Target: an elastic constant C33 of 76 GPa, within 2 GPa, among 15 crystals that contain cadmium. Candidates are run one by one with r2SCAN in GPAW 26.7.0. The table lists the volume per atom of every candidate, taken from earlier calculations.

| candidate | structure | volume per atom (Å³) |
|---|---|---|
| CdSe | wurtzite | 28.756 |
| ZnCdSe2 | R3m | 25.575 |
| ZnCd2Se3 | I-4m2 | 26.615 |
| InCd2CuS4 | I-42m | 23.220 |
| Cd2SeS | R3m | 26.976 |
| CdSnP2 | I-42d | 25.429 |
| BaCd2P2 | P-3m1 | 25.806 |
| Cd2HgTe2S | P3m1 | 31.796 |
| CdTe | P6_422 | 31.193 |
| HgCdSe2 | P3m1 | 29.290 |
| CdZnS2 | P-4m2 | 22.207 |
| AlCd2AgTe4 | I-42m | 32.762 |
| NaAlCd2Te4 | I-42m | 34.575 |
| ZnCd2Te2Se | P3m1 | 30.618 |
| AlCd2CuTe4 | I-42m | 30.971 |

Earlier results for crystals that contain cadmium show that those with a larger volume per atom mostly have a lower elastic constant C33. This guides the choice here.

For NaAlCd2Te4, the first candidate, the result is 37 GPa. That is too low, so a crystal with a smaller volume per atom is next: Cd2SeS, at 26.976 Å³. It gives 90 GPa. A linear estimate gives a volume per atom of about 28.983 Å³. The closest remaining candidate is CdSe, at 28.756 Å³, with 83 GPa. Joining the last two results by a straight line points to a volume per atom of about 30.536 Å³. Among the rest, ZnCd2Te2Se, at 30.618 Å³, is closest. Its result is 82 GPa. Too high, so next is CdTe, with its larger volume per atom (31.193 Å³). It comes out at 75 GPa. This is the crystal the search was for, and no further candidate is checked.